Question: which of 10 crystals that contain oxygen has a volume per atom of 14.329 Å³, within 0.200 Å³? The volume per atom is calculated with r2SCAN in the unnamed code, one candidate at a time.

The mean atomic mass of each candidate is already known:

| candidate | structure | mean atomic mass (u) |
|---|---|---|
| La2Lu2Y2O9 | P3m1 | 63 |
| Sc3GaO6 | R-3 | 30 |
| Ba2HfTiO6 | Fm-3m | 60 |
| Ba2NbFeO6 | P4/mmm | 52 |
| MgSiO3 | Cmcm | 20 |
| Ca2H3NO6 | P-62m | 16 |
| MgTiTa2O8 | P2 | 47 |
| MgSnO3 | Cmcm | 38 |
| Mg2ZnCdO4 | P3m1 | 36 |
| ScTaO4 | Cmc2_1 | 48 |

The choice is guided by earlier results for crystals that contain oxygen: a higher mean atomic mass has mostly come with a larger volume per atom. First candidate: Ca2H3NO6, with a volume per atom of 9.636 Å³. Since the result falls short of the target, the next candidate is chosen with a higher mean atomic mass. This is Ba2NbFeO6, with a mean atomic mass of 52 u, and its calculation yields 13.451 Å³. A straight line through the last two results puts the target at a mean atomic mass of about 60 u. Of those left, Ba2HfTiO6 comes nearest (60 u) and gives 13.604 Å³. To go up, the next choice is La2Lu2Y2O9, whose mean atomic mass of 63 u is higher. It gives 14.198 Å³. That matches the target of 14.329 Å³, so this is the crystal sought, found after four runs.